Aim: to find the biaxial strain in the (0001) plane at which the mean nearest-neighbour distance of Zn2Cd4Se5S (P3m1) reaches 2.558 Å, within 0.001 Å. Method: MACE-MPA-0 calculations in MACE 0.3.16. Calculations can be carried out at the following settings only: -1.5, -1, -0.5 and 0 %.

Run 1, at 0 %, gives 2.567 Å. The current result is too high. It is known that stretching a crystal usually moves its atoms apart, so the search moves to −1 %, where the value is 2.558 Å. This meets the target of 2.558 Å within the tolerance, and the search stops here.